**Target density of states near the Fermi level of CoNiCu2 (Pmm2): scan in share of Cu replaced by Pd**

This section finds the share of Cu replaced by Pd giving CoNiCu2 (Pmm2) a density of states near the Fermi level of 1.030 states/eV per atom, within 0.020 states/eV per atom, using PBE calculations in VASP 6.6.1. Calculations are available only at 0, 25, 50, 75 and 100 %.

The search starts at 50 %, which gives 1.086 states/eV per atom.

Above target, direction unknown. Next run at 25 %: 1.031 states/eV per atom.

The result matches 1.030 states/eV per atom within the tolerance. The search ends after two runs.